The question was what biaxial strain in its plane brings the minimum direct gap of GaS (single layer) to 1.44 eV, give or take 0.05 eV. I searched for the answer with PBE in GPAW. Runs are possible only at 0, +1.2, +2.4 and +4.8 %.

At 0 %, the first result was 2.45 eV. The value from my first run was too high, and that run had used the last setting available in that direction. That left one side only, so I tried +1.2 % and got 2.18 eV. A linear estimate from the two latest runs gives about +4.5 %. The nearest available setting is +4.8 %, and there the result was 1.47 eV. This is close enough to 1.44 eV, and the search ended with that run.